We seek the pressure at which the volume per atom of In3TeSeS (Cm) reaches 27.788 Å³ within 0.200 Å³, using calculations with SevenNet-0+D3(BJ) in SevenNet. Computations were restricted to 0, 1.5, 3 and 4.5 GPa.

The calculation at 0 GPa comes first and gives 30.261 Å³.

Because pressure lowers the volume per atom, a value that is too high calls for 3 GPa. This gives 27.829 Å³.

The result matches the target of 27.788 Å³ within tolerance, and no further runs are needed.